In this protocol the mean nearest-neighbour distance of 15 crystals that contain gold is calculated one crystal after the other with optB88-vdW in VASP until one of them reaches 2.8716 Å within 0.0200 Å.

The candidates are listed below together with their mean atomic mass, which is known beforehand.

```
candidate     structure  mean atomic mass (u)
Au2S              Pn-3m                   142
CuAuPd2            P3m1                   118
BeAu2SnS4           I-4                    81
InAuBrCl           Amm2                   107
AuPd2SnSb          P3m1                   130
AgAuPd2Sn          P3m1                   127
CuAuSn8            C222                   121
Au5Pt3             R-3m                   196
CuAu3        Cu3Au type                   164
Au5W3             Im-3m                   192
LaAu2B2          I4/mmm                   111
AuPt2            I4/mmm                   196
Al2CuAu            P3m1                    79
HfAlAu     half-Heusler                   134
InAuSe2            P3m1                   117
```

The choice of candidate follows a trend seen in earlier results for crystals that contain gold: where the mean atomic mass is higher, the mean nearest-neighbour distance is mostly larger as well. As the first candidate we take Au5W3. Its mean nearest-neighbour distance comes out at 2.8184 Å. To raise the value toward the target, a crystal with a higher mean atomic mass is chosen next: Au5Pt3, at 196 u, which gives 2.8652 Å. This lies within the tolerance around the target of 2.8716 Å, so this crystal is the one sought, found after two runs.